CdZnS2 (P-4m2): biaxial strain in the (001) plane required for a target mean nearest-neighbour distance

Calculations with SevenNet-l3i5 in SevenNet 0.13.0 serve to find the biaxial strain in the (001) plane at which the mean nearest-neighbour distance of CdZnS2 (P-4m2) equals 2.4228 Å within 0.0006 Å. Runs could be performed at -0.5, 0, +0.5 and +1 % and at no other settings.

At 0 %, the first run yields 2.4246 Å. Since stretching a crystal usually moves its atoms apart and the present value is too high, −0.5 % is the natural next setting. It yields 2.4217 Å. The target of 2.4228 Å lies between the results for the neighbouring settings −0.5 % and 0 %, yet neither comes within the tolerance. The closer is −0.5 %, with 2.4217 Å, and a straight line between the two results reaches the target at about −0.31 %.